Out of 9 crystals of space group P-6m2, the goal is one with a minimum optical phonon frequency of 30 cm⁻¹, within 3 cm⁻¹. Candidates are calculated one after another with PET-OMat-S in UPET 0.3.1. For each candidate, the bulk modulus is known from earlier work. The table lists them.

| candidate | bulk modulus (GPa) |
|---|---|
| ZrHfNi6 | 177.8 |
| Ba2CuAuAs2 | 51.9 |
| TaNb4N5 | 322.8 |
| Cs2ZrPCl | 22.8 |
| Ag2AuPd | 115.8 |
| Ge3Pb | 44.7 |
| Ni2AsP | 149.8 |
| MgTiIn2N4 | 137.2 |
| TiTa4N5 | 319.9 |

For crystals of space group P-6m2, previous results suggest that the bulk modulus and the minimum optical phonon frequency tend to rise together. So a candidate with a higher bulk modulus is likely to have a higher minimum optical phonon frequency as well.

Starting with Ba2CuAuAs2, the result is 57 cm⁻¹. Too high. A lower bulk modulus should help, so Cs2ZrPCl is next, with a bulk modulus of 22.8 GPa, and it gives 28 cm⁻¹. So this crystal is the one, found after two runs.